Our question: at what biaxial strain in the (0001) plane does the density of BiSb7Te12 (R3m) reach 6.677 g/cm³, within 0.009 g/cm³? We answer it with PBE+D3(BJ) calculations in VASP. Our choice is limited to -1, 0, +1 and +2 %. Any other setting is outside what we can compute.

We begin with a run at 0 %. It returns 6.795 g/cm³.

We are too high at the moment. Recall that stretching a crystal usually lowers its density. This points us to +2 %, which gives 6.671 g/cm³.

The result lies within the tolerance. The search is over after two runs.